For TaW2MoP4 (Cm), we search for the biaxial strain in the (001) plane that gives a mean nearest-neighbour distance of 2.4509 Å within 0.0010 Å, calculating each setting with PBEsol in VASP. Keep in mind that calculations are available only at -0.8, 0, +0.8 and +1.6 %, so the answer has to be one of these settings.

The first run, at +0.8 %, gives 2.4530 Å.

So far the result is too high. Recall that stretching a crystal usually moves its atoms apart. Following that, we try 0 % next and obtain 2.4475 Å. The search ends without a match. The neighbouring settings 0 % and +0.8 % give results on either side of 2.4509 Å, and both fall outside the tolerance. Of the two, +0.8 % comes closest, at 2.4530 Å. Interpolating linearly between them puts the target at about +0.49 %.